# Exercise: the mean nearest-neighbour distance of ZrHfN (Cmmm) as a function of the biaxial strain in the (100) plane

Problem: at which biaxial strain in the (100) plane does the mean nearest-neighbour distance of ZrHfN (Cmmm) reach 2.2419 Å, within 0.0010 Å? We answer this with MACE-MPA-0 calculations in MACE 0.3.16. Calculations are available only at the following settings: -2.4, -1.6, -0.8 and 0 %.

A first calculation at -0.8 % returns 2.2487 Å. So far the result is too high. We know that stretching a crystal usually moves its atoms apart. Following that, the next run uses -2.4 % and yields 2.2297 Å. The linear estimate from the last two runs is about -1.37 %. Taking the nearest setting, -1.6 %, we find 2.2417 Å. The search ends at -1.6 % with 2.2417 Å, after three runs.